**Matching a wanted density in Mn2Ga (I4/mmm) by changing the share of Mn replaced by Cr**

The task is to find the share of Mn replaced by Cr at which Mn2Ga (I4/mmm) has a density of 8.325 g/cm³, within 0.040 g/cm³. I use r2SCAN calculations in VASP for it. Keep in mind that the setup allows 0, 25, 50, 75 and 100 % and nothing else.

The first run, at 75 %, gives 8.085 g/cm³. Too low so far, and one point does not show which way to move. A second run at 25 % gives 8.516 g/cm³.

The linear estimate from the last two runs puts the target at about 47 %. At 50 %, the closest setting I can use, the value is 8.301 g/cm³. This meets the target 8.325 g/cm³ within the tolerance, so no further runs are needed.